We determine, with PBEsol in VASP, the pressure at which La (P6_3/mmc) attains a maximum zone-centre phonon frequency without LO shift of 73 cm⁻¹ to within 1 cm⁻¹. The accessible settings are restricted to 0, 0.5, 1 and 1.5 GPa.

The run at 1 GPa returns 80 cm⁻¹. Too high, but the trend is not yet known. A second run at 0.5 GPa yields 77 cm⁻¹. The last two results, joined by a straight line, meet the target near −0.17 GPa. At 0 GPa, the closest available setting, the value is 74 cm⁻¹. This satisfies the tolerance, and the search is complete after three runs.